Matching a required Debye temperature within a set of crystals of space group P4/mmm

I ask which of 13 crystals of space group P4/mmm has a Debye temperature of 648 K, within 10 K, and calculate the Debye temperature one candidate at a time with PET-OMat-S in UPET.

The mean atomic mass is already known for every candidate and is listed below.

```
candidate  mean atomic mass (u)
Sr2VSbO6                   44.4
Ba2SeS                     96.4
Na2CaIN                    45.4
NbZnNi2                    68.9
In2NiSn                   101.8
CdSnO2                     65.8
Mn3Co                      55.9
SmTi2AlN                   57.4
ScVPb2O6                   60.6
Fe5Ni2Pt3                  98.2
Al5RhW2                    75.7
NaVSO2                     27.6
Nb3W                      115.6
```

Since earlier results for crystals of space group P4/mmm mostly pair a higher mean atomic mass with a lower Debye temperature, I use the mean atomic mass to pick which candidate to try.

I start with ScVPb2O6, whose Debye temperature comes out as 366 K. The value lies below the target, so I select NaVSO2, with a lower mean atomic mass of 27.6 u. I find 652 K. I therefore take this crystal as the one I was looking for, since its result meets the target within the tolerance. In total I made two runs.